At which strain along [001] under uniaxial stress does the band gap of NaBr (rock salt) come to 4.065 eV, within 0.003 eV? We answer this with calculations using PBEsol in Elk 10.4.9. The structures come from a prior relaxation with r2SCAN. Runs are possible only at -2, -1, 0, +1 and +2 %, and the search therefore stays within this set.

At 0 %, the first calculation yields 4.056 eV. The result falls short of the target. We test +2 % to learn which way the value moves and get 4.008 eV.

The value moves away from the target, so we reverse direction and run at -2 %. We obtain 4.089 eV. Drawing a straight line through the last two results, we expect the target at about -0.8 %. The run at -1 %, the nearest setting, yields 4.072 eV. Between the adjacent settings -1 % and 0 % the result passes the target of 4.065 eV, but neither value is close enough. The best available is -1 %, which gives 4.072 eV. A linear estimate puts the target at about -0.6 %.

The table that follows gives the complete list of runs, ordered as we perform them.

```
strain (%),band gap (eV)
0,4.056
2,4.008
-2,4.089
-1,4.072
```